At which biaxial strain in the (0001) plane does the strain normal to the plane of CdFe3Sn (R3m) reach -0.32 %, within 0.08 %? We answered this with calculations using PBE in VASP 6.6.1. Calculations are available only at -1.5, -0.75, +0.75 and +1.5 %, so the answer is limited to these settings.

Starting at -1.5 %, we obtain 0.81 %. It is known that a crystal that is stretched in a plane usually gets thinner across it. As the value so far is too high, the search turned to -0.75 %, where the result was 0.40 %. From a straight line through the two latest points, the target should lie at about +0.57 %. The closest setting, +0.75 %, gives -0.36 %. The result falls within the tolerance, so no further runs are needed. In total the search took three runs.